### Adjustment of biaxial strain in the (001) plane to reach the required band gap of CaF2 (fluorite)

Target: a band gap of 7.192 eV for CaF2 (fluorite), tolerance 0.010 eV. Variable: biaxial strain in the (001) plane. Calculations: PW91 in FLEUR. Before these calculations, all structures had been relaxed with PBE. Calculations can be carried out for -1, -0.5, 0, +0.5 and +1 % only, and at no other setting.

Starting at +1 %, the calculation gives 7.025 eV.

The extreme setting used first gave a value below the target, so the search continues on one side only, with 0 %. The result is 7.169 eV.

The step was too small. Going further, to −0.5 %, gives 7.197 eV.

This is within tolerance of the target, and the search ends.

Interpolated between runs, the value would be exactly 7.192 eV at roughly −0.411 %.